Here we search 12 crystals of space group P3m1 that contain sulfur for a band gap of 0.4 eV, allowing 0.1 eV either way. Every calculation is an LDA run in Quantum ESPRESSO, made for one candidate before moving on. Before these calculations were made, each structure was relaxed using PBEsol. We start from the following table, which gives the known mean atomic mass of each candidate.

```
candidate     mean atomic mass (u)
Mg3HgSeS3                     56.1
MgCdSeS                       61.9
Pb2SeS                       131.4
MgCdS2                        50.2
MgZn2Cd3S6                    57.1
Zn2Pb2TeSe2S                 107.8
Cd2SeS                        84.0
Zn6HgPbS8                     66.0
Mg2Zn2SeS3                    44.3
Zn2BeCd3S6                    55.8
MgZnHgS3                      64.4
Zn2Cd2SeS3                    66.3
```

Previous results for crystals of space group P3m1 that contain sulfur suggest that a higher mean atomic mass generally accompanies a smaller band gap. The choice of candidate is guided by this.

Take Pb2SeS first. Its calculated band gap is 0.0 eV. Since the value is too low, we choose Zn2Pb2TeSe2S, with a lower mean atomic mass of 107.8 u, and obtain 0.5 eV. With this result we have found the crystal sought, and the search ends.